We look for the strain along [100] under uniaxial stress that brings the volume per atom of Nb3AsP2 (Imm2) to 16.777 Å³ within 0.010 Å³, using PET-OMat-S in UPET 0.3.1. Runs are possible at -2, -1, 0, +1 and +2 %, and at no other setting.

We begin with -2 %. The result is 16.633 Å³. We know that stretching a crystal usually gives it more volume. With the current value too low, this points to 0 %, which yields 16.733 Å³. A linear estimate puts the target at about +0.9 %. The closest available setting is +1 %, which yields 16.783 Å³. We accept this result, since it falls within the tolerance around the target 16.777 Å³. The search ends after three runs.